## Log: minimum direct gap of KLaSn2O6 (P4/mmm) as a function of biaxial strain in the (001) plane

Using PBE in GPAW 26.7.0, I vary the biaxial strain in the (001) plane until the minimum direct gap of KLaSn2O6 (P4/mmm) is 1.705 eV to within 0.010 eV. My runs have to be done at one of 0, +0.5, +1 and +1.5 %.

The first run, at +0.5 %, gives 1.643 eV. That falls short of the target. I needed a second point to see the direction and took +1.5 %: 1.507 eV. The last two runs, joined by a straight line, point to about +0.04 %. The closest I can take is 0 %, which gives 1.711 eV. Good enough: the result is within tolerance, and I made three runs in total.